The task is to identify which of 10 crystals of space group R3m that contain arsenic has a density of 4.46 g/cm³, within 0.04 g/cm³. The density is calculated for one candidate at a time with PBE in GPAW. The table below lists the known mean atomic mass for each candidate.

\begin{tabular}{lr}
\hline
candidate & mean atomic mass (u) \\
\hline
Al2Ga3As5 & 64 \\
ScGaAs2 & 66 \\
AlInAs2 & 73 \\
ZnSiAsP & 50 \\
ZnSnAsP & 72 \\
GaCuAsBr & 72 \\
GaBAs2 & 58 \\
ZnGeAsP & 61 \\
AlGaBiAs & 95 \\
Ga3AlAs4 & 67 \\
\hline
\end{tabular}

Within crystals of space group R3m that contain arsenic, earlier results show a higher density for most of those with a higher mean atomic mass. This serves as a guide in choosing among the candidates.

For ZnSnAsP, the first candidate, the calculated density is 4.87 g/cm³.

The result lies above the target, so Al2Ga3As5 is taken next because of its lower mean atomic mass of 64 u. It gives 4.45 g/cm³.

The search is therefore complete, with this crystal as the result after two runs.